### Adjustment of biaxial strain in the (001) plane to reach a target volume per atom in Ca4SbPO (I4mm)

To establish the biaxial strain in the (001) plane that gives Ca4SbPO (I4mm) a volume per atom of 23.953 Å³, within 0.040 Å³, a series of SevenNet-l3i5 calculations is run in SevenNet. Calculations are available only at -0.8, 0, +0.8 and +1.6 %.

At +0.8 %, the starting point, the calculation gives 24.503 Å³. Stretching a crystal usually gives it more volume, as is known. As the value so far is too high, the search continues with -0.8 %, which produces 23.973 Å³. This satisfies the tolerance. The search therefore ends, having required two runs in total.